# Search over the thickness of a film with (10-10) faces for a target work function in TiNbAlC (P-3m1)

Calculations with PBEsol (Quantum ESPRESSO) are used to find the thickness of a film with (10-10) faces that brings the work function of TiNbAlC (P-3m1) to 4.37 eV, within 0.03 eV. Calculations are available only at the following settings: 5.3, 8, 10.6 and 13.3 Å.

The first run, at 13.3 Å, gives 3.87 eV.

With the first result, obtained at the end of the range, lying below the target, the remaining candidates all lie on one side. 8 Å follows and yields 4.01 eV.

The step went the right way but fell short. A run further on, at 5.3 Å, yields 4.39 eV.

As this is within tolerance of the target value, no further runs are needed.